**Matching a set in-plane stress for LaCuO2 (R-3m) by varying the biaxial strain in the (10-10) plane**

Runs with PBEsol+D3(BJ)-ATM in the unnamed code are used to determine the biaxial strain in the (10-10) plane at which LaCuO2 (R-3m) has an in-plane stress of 3.151 GPa, within 0.300 GPa. Calculations are available only at -1.6, -0.8, +0.8 and +1.6 %.

A first run at +0.8 % yields 1.545 GPa.

At this stage the result is too low. It is known that more stretching needs more tensile stress, so the search moved to +1.6 %, which gave 3.033 GPa. This meets the target within the tolerance, so the search is complete after two runs.